Using UPET 0.3.1 with PET-OMat-S, we change the biaxial strain in the (0001) plane for Ba2LaSbO6 (R-3) until its volume per atom lies within 0.030 Å³ of 16.797 Å³. Runs can be done only at -2, -1, 0, +1 and +2 %.

A first calculation at 0 % yields 16.603 Å³.

So far the result is too low, and stretching a crystal usually gives it more volume. The search therefore moves to +1 % and obtains 16.777 Å³. The result is close enough to 16.797 Å³, and the search ends here.